## Effect of pressure on the mean nearest-neighbour distance of Cs2AgBiBr6 (Fm-3m)

To find the pressure that gives Cs2AgBiBr6 (Fm-3m) a mean nearest-neighbour distance of 2.900 Å (within 0.008 Å), we ran a series of PET-OMAD-S calculations in UPET. Keep in mind that the calculations are available at 0, 1.5, 3 and 6 GPa and at no other settings.

Starting at 1.5 GPa, we obtain 2.945 Å. The current value is too high, and pressure usually brings the atoms closer together. This points to 3 GPa as the next setting. The run gives 2.901 Å. That meets the target: at 3 GPa the value is 2.901 Å.